Using PBEsol in Quantum ESPRESSO, we look for the pressure that brings the lattice parameter c of B2SbAs (P-4m2) to 5.021 Å, within 0.007 Å. The set of possible runs is fixed: 0, 4, 8 and 12 GPa.

The first run, at 12 GPa, gives 4.887 Å. The current value is too low. It is known that pressure usually shortens the lattice parameters, so 8 GPa is the sensible next step. The run at 8 GPa gives 4.927 Å. A straight line through the last two runs reaches the target at about -1.4 GPa. The nearest available setting is 0 GPa, which gives 5.022 Å. That is within the tolerance, and the search is complete.